Suppose we want the volume per atom of In2Si2O7 (C2/m) to be 12.172 Å³, within 0.040 Å³. At which pressure does this happen? We find out through calculations with PET-OMat-S, run in UPET. Only 0, 3, 6 and 12 GPa are available as settings for the runs, and any answer must be chosen from among them.

To get started, we calculate at 0 GPa and obtain 12.421 Å³. Since the result so far is too high and since pressure lowers the volume per atom, the sensible next step is 3 GPa. Running it gives 12.180 Å³. This is close enough to 12.172 Å³ to count as a match, so no further runs are needed. In total we made two runs.